The task is to find the biaxial strain in the (100) plane at which GaAl3N4 (I-42m) has a band gap of 3.188 eV, within 0.010 eV. Calculations with AM05, run in SIESTA 5.4.2, provide the answer. All geometries had first been relaxed with PBEsol, a different method from the one used here. The available runs cover -4.5, -3, -1.5 and 0 % and nothing in between.

The first run, at 0 %, gives 3.273 eV. An extreme setting was tried first, and the result was too high. The settings on the far side of it do not exist, so the search turns to -3 %. This run gives 3.093 eV. A linear estimate from the last two results points to about -1.4 %. We run the nearest available setting, -1.5 %, and get 3.183 eV. This result falls inside the tolerance, and the search stops here.